Which of 11 crystals that contain manganese has a maximum atomic spin moment of 3.75 μB, within 0.10 μB? We calculated the maximum atomic spin moment with PBE in VASP, one candidate at a time. Values of the volume per atom from earlier calculations are collected for all candidates in the following table.

```
candidate   structure  volume per atom (Å³)
Mn2GaAg4Pb       R-3m                  18.5
MnGa           P4/mmm                  13.5
Mn3Al           Fm-3m                  11.6
Mn3GaFe3Bi      P-6m2                  13.5
Mn7Cu17Pd4       P4mm                  13.2
LuMnGe2          Cmmm                  16.9
Mn4Ni5Pt       P4/mmm                  12.5
Mn2ZnSe4       spinel                  21.8
Mn16AlGe12         Cm                  13.8
LuMnC2           Pnma                  10.3
Mn3Zn2Tl       P4/mmm                  15.9
```

Earlier results for crystals that contain manganese show that those with a larger volume per atom mostly have a larger maximum atomic spin moment. This trend was used to guide the choice among the candidates.

For Mn16AlGe12, the first candidate, the calculation yields 2.67 μB. Since the result is too low, LuMnGe2, whose volume per atom is larger at 16.9 Å³, was calculated next, giving 2.03 μB. The value for LuMnGe2 departs further from the target, against the expected trend, so the volume per atom evidently does not determine the outcome alone. To raise the result, we selected a crystal with a larger volume per atom: Mn2ZnSe4, at 21.8 Å³. Its calculation yields 3.77 μB. This crystal thus satisfies the target of 3.75 μB within the tolerance and is the one sought.